Finding the pressure that gives Al (fcc) a chosen heat capacity at 300 K

Here the task is to find the pressure that brings the heat capacity at 300 K of Al (fcc) to 22.3 J/(K·mol of atoms), with a tolerance of 0.1 J/(K·mol of atoms). The runs are done with PBEsol in VASP. The runs I have available cover 0, 3, 6 and 12 GPa and nothing in between.

At 0 GPa I obtain 23.8 J/(K·mol of atoms).

My first run used a setting at one end of the range, and the value came out too high. That leaves settings on one side only, so I try 6 GPa next, which gives 22.9 J/(K·mol of atoms).

From a straight line through the two latest points I estimate about 10.0 GPa. So I run at 12 GPa, the nearest setting available, and find 22.3 J/(K·mol of atoms).

The result lies within the tolerance of the target, so I am done after three runs.